## Finding the share of In replaced by Ga that gives AlIn3O6 (R3) its wanted lattice parameter a

Calculations with PBEsol in the unnamed code tell us at which share of In replaced by Ga the lattice parameter a of AlIn3O6 (R3) equals 5.34 Å within 0.02 Å. Only the settings 0, 33.3, 66.7 and 100 % are available for a run, and the search stays within them.

At 33.3 %, the first calculation yields 5.21 Å.

The result lies below the target, and one run leaves the direction open. We therefore calculate at 0 % and find 5.33 Å.

That is close enough to the target of 5.34 Å, and the search ends here.